## Screening crystals of space group P-6 that contain nitrogen for a target maximum zone-centre phonon frequency without LO shift

To find a maximum zone-centre phonon frequency without LO shift of 671 cm⁻¹ within 3 cm⁻¹ among 12 crystals of space group P-6 that contain nitrogen, we calculated the candidates one at a time with PBEsol in the unnamed code.

From earlier calculations, the candidates have the following values of bulk modulus:

```
candidate  bulk modulus (GPa)
Zr3Si3N8                124.5
Ta2VN3                  305.6
ZrTaVN3                 277.4
Ta2MoN3                 319.3
TaVN2                   318.1
Ta2NbN3                 318.0
TiTaVN3                 292.9
Ta2WN3                  334.8
NbVN2                   340.1
TaMoN2                  323.0
TaNbVN3                 304.5
HfTaVN3                 279.2
```

The choice is guided by earlier results for crystals of space group P-6 that contain nitrogen, where the maximum zone-centre phonon frequency without LO shift is mostly lower when the bulk modulus is higher. The search begins with TaMoN2, at 689 cm⁻¹. That is too high, so next comes a crystal with a higher bulk modulus: Ta2WN3, at 334.8 GPa. It gives 670 cm⁻¹. So this is the crystal we were looking for.